## Screen of crystals of three elements by effective hole mass

Among 13 crystals of three elements, one with an effective hole mass within 0.060 mₑ of 1.992 mₑ is sought. Calculations with r2SCAN in VASP are run for one candidate at a time. For the crystal structures, a prior relaxation with PBEsol was used. From earlier calculations, the candidates have the following values of the minimum direct gap.

```
candidate,minimum direct gap (eV)
Na2Pd3Se4 (Fddd),0.73
HfP2S6 (Fdd2),2.72
Ga5As4P (R3m),1.15
Ti3GeO8 (P2/m),2.02
IClO (R-3),1.73
Li3SbO4 (I4/mmm),2.87
YAl4N5 (R-3m),1.68
Al5InP6 (P3m1),2.16
ScAlN2 (C2/m),2.18
SnSiO4 (Pmn2_1),2.73
RbHO (P2_1/m),3.99
YScN2 (P3m1),2.26
ScInN2 (Cm),1.91
```

Earlier results for crystals of three elements show that those with a larger minimum direct gap mostly have a larger effective hole mass. This guides the choice of candidates.

1. First in line is YScN2, with an effective hole mass of 0.461 mₑ.
2. The result falls short of the target. Moving to a larger minimum direct gap, the next candidate is RbHO (3.99 eV), which gives 2.027 mₑ.

That makes it the crystal sought, and the search stops after two runs.